Which share of Cr replaced by Ti gives the wanted lattice parameter a for Cr (bcc)

I looked for the share of Cr replaced by Ti at which Cr (bcc) has a lattice parameter a of 2.840 Å, within 0.002 Å. The runs used r2SCAN in VASP 6.6.1. The calculations can only be done at 0, 3.12, 6.25 and 12.5 %, so those are the values to pick from.

I started at 12.5 %. That gave 2.862 Å. My first run was at an end of the range. The value came out too high. That leaves settings on one side only, so I moved to 3.12 %. It gives 2.830 Å. From the last two runs, a linear estimate gives roughly 6.1 %. So I ran 6.25 %, the nearest setting. That gave 2.841 Å. This lies within the tolerance of the target. The search took three runs.